To pin down the pressure at which ZrHf4O10 (C2/m) had a lattice parameter b of 3.554 Å, within 0.002 Å, a series of SevenNet-l3i5 runs was made in SevenNet 0.13.0. Only a fixed set of settings was available for the simulations: 0, 2.5, 5 and 10 GPa.

The first run, at 2.5 GPa, gave 3.588 Å. With the current value too high, the search drew on a basic fact: pressure usually shortens the lattice parameters. Following it, the next run was made at 10 GPa and gave 3.555 Å. This matched 3.554 Å closely enough, and the search was complete.